Among 13 crystals of space group P3m1, we look for one with a maximum zone-centre phonon frequency without LO shift of 551.2 cm⁻¹ within 10.0 cm⁻¹. The maximum zone-centre phonon frequency without LO shift is calculated for one candidate at a time with MACE-MPA-0 in MACE.

The table gives the known mean atomic mass for every candidate.

```
candidate      mean atomic mass (u)
ZrRuMo4N6                     55.01
In6Sb2P3N                     86.61
CrCoAsP                       54.21
TaNb3SiC3                     65.47
La2Lu2Y2O9                    63.30
TaNb4CN4                      62.06
InB2As2P                      52.88
TiIn2Ag                       96.34
Ta3CrMo2N6                    72.57
Al2Ga4SbAs5                   69.10
LiCrAsI                       65.19
BaSrCaMgGe2O8                 40.18
ZrTiMo2N4                     48.38
```

Among crystals of space group P3m1, a higher mean atomic mass mostly goes with a lower maximum zone-centre phonon frequency without LO shift. This is known from earlier results. We use it to choose the next candidate. The first calculation, for InB2As2P, gives 580.5 cm⁻¹. Too high a result calls for a higher mean atomic mass. The candidate ZrRuMo4N6, at 55.01 u, gives 587.4 cm⁻¹. The rule of thumb fails for ZrRuMo4N6, whose result moved away from the target. The mean atomic mass does not account for everything. Since the value is too high, La2Lu2Y2O9 is taken next for its higher mean atomic mass of 63.30 u. The result is 541.9 cm⁻¹. The crystal therefore meets the target. No further candidates were examined.